Using SIESTA with PBEsol+D3(BJ), we calculate the minimum direct gap of 10 crystals that contain carbon, one at a time, until one reaches 1.931 eV within 0.200 eV.

The table below lists the volume per atom for every candidate, taken from earlier calculations.

| candidate | volume per atom (Å³) |
|---|---|
| KCdCO3F (P-6m2) | 13.606 |
| H6CNF (R3m) | 8.014 |
| BaMgC2O6 (R-3m) | 11.856 |
| PH13C16O2 (P-1) | 9.022 |
| SiC (zinc blende) | 10.310 |
| CsCdCO3F (P-6m2) | 15.161 |
| RbCdCO3F (P-6m2) | 14.218 |
| H4C5 (P2_1/c) | 8.781 |
| BaCdC2O6 (R-3m) | 13.306 |
| MgCO3 (R-3c) | 9.193 |

We are guided by a trend from earlier results for crystals that contain carbon: a larger volume per atom mostly comes with a smaller minimum direct gap.

1. The first result, for CsCdCO3F, is 1.631 eV.
2. The result is below the target. Next is RbCdCO3F, with a smaller volume per atom of 14.218 Å³, giving 1.868 eV.

This is the crystal we were after, which completes the search.